Matching a prescribed density of states near the Fermi level within a set of crystals of space group C2/m that contain tungsten

I want to find, among 10 crystals of space group C2/m that contain tungsten, one with a density of states near the Fermi level of 0.626 states/eV per atom, within 0.020 states/eV per atom. I compute the candidates one after another with PBE in FLEUR. For the structures, I used those obtained earlier by relaxation with PBEsol.

The mean atomic mass is already known for each candidate:

| candidate | mean atomic mass (u) |
|---|---|
| FeNiW4B4 | 89.3 |
| W4Mo | 166.3 |
| TiW4 | 156.6 |
| CrWSi4 | 58.0 |
| WP2 | 81.9 |
| Zr2V2ReW | 109.1 |
| WMoSi4 | 65.4 |
| W2Mo3 | 131.1 |
| WMo2Si2Ge4 | 80.3 |
| W2Mo5 | 121.1 |

I guide the choice by a trend seen in earlier results for crystals of space group C2/m that contain tungsten: those with a higher mean atomic mass mostly have a higher density of states near the Fermi level. The first candidate is W2Mo3, which gives 0.542 states/eV per atom. The last value is too low. I continue with TiW4, whose mean atomic mass of 156.6 u is higher, and get 0.615 states/eV per atom. That matches the target of 0.626 states/eV per atom within the tolerance, and I stop after two runs.